The question is which of 12 crystals that contain indium has a transverse speed of sound of 1.923 km/s, within 0.070 km/s. The transverse speed of sound is calculated one candidate at a time with r2SCAN in VASP 6.6.1. For every candidate, the mean atomic mass is known in advance. It is listed below.

```
candidate           mean atomic mass (u)
Al2In2SbAs3 (Pm)                    78.8
YIn3N4 (Pm-3m)                      61.2
TaNbIn2O8 (P2)                      52.6
NbInO4 (P2/c)                       45.3
InPd3 (Cu3Au type)                 108.5
In3SbP2 (P3m1)                      88.0
InCuSe2 (P-4m2)                     84.1
InTlS2 (I4/mcm)                     95.8
Al2InAs3 (Imm2)                     65.6
In3As2N (I-4m2)                     84.7
In2SbAs (R3m)                      106.6
In2HgTe4 (I-42m)                   134.4
```

For crystals that contain indium, earlier results link the mean atomic mass and the transverse speed of sound. Where the mean atomic mass is higher, the transverse speed of sound is mostly lower. This guides the selection.

We start with In2HgTe4. The calculation gives 1.512 km/s.

This is too low. A crystal with a lower mean atomic mass is next: InPd3, with 108.5 u. It gives 1.963 km/s.

The tolerance is met by this crystal. The search took two runs in total.